Adjusting the biaxial strain in its plane to obtain a chosen minimum direct gap for ZrHfSe2S2 (single layer)

The aim of this part is to find the biaxial strain in its plane at which the minimum direct gap of ZrHfSe2S2 (single layer) reaches 2.340 eV, to within 0.020 eV, using PBE0@PBE calculations in GPAW. The geometries were not relaxed as part of these calculations, but had been relaxed beforehand with PBE. Only the settings -1.5, -0.75, 0, +0.75 and +1.5 % were available for the runs.

At -1.5 %, the first calculation gives 2.124 eV. A value below the target was obtained in the first run, which used a setting at one end of the range. The search is therefore continued on the one remaining side, with 0 %. The result is 2.348 eV. Since this result lies within the tolerance, the search was complete after two runs.